Which of 12 crystals that contain lead has a minimum direct gap of 1.61 eV, within 0.04 eV? Candidates are calculated one by one, using PBE+rVV10L in VASP. The crystal structures were relaxed beforehand with PBE. Each candidate's mean atomic mass is known in advance, as shown here.

| candidate | structure | mean atomic mass (u) |
|---|---|---|
| ZrHf2Pb3O9 | Cmm2 | 80.92 |
| SnPb4Te2Se3 | R3m | 143.96 |
| TiSnPb2O6 | P4mm | 67.70 |
| Na2PbO2 | C2/c | 57.04 |
| Ba2ZrPbO6 | Fm-3m | 66.91 |
| TiSnPb2O6 | P4/mmm | 67.70 |
| Li2PbO2 | C2/c | 50.62 |
| Ag2PbO2 | C2/c | 90.99 |
| ZrTi2Pb3O9 | Cmm2 | 63.50 |
| Cs2Pb2I3Cl3 | Pmm2 | 116.73 |
| TiSnPb2O6 | R3m | 67.70 |
| Ti2GePbO6 | I4mm | 47.16 |

Past results for crystals that contain lead suggest that a higher mean atomic mass mostly means a smaller minimum direct gap, and this is used to guide the search.

Starting with TiSnPb2O6 (P4mm), the minimum direct gap comes out at 2.07 eV. The value exceeds the target. We therefore moved to Ag2PbO2, whose mean atomic mass is higher at 90.99 u, and obtained 1.61 eV. This crystal meets the requirement, and no further candidates need checking.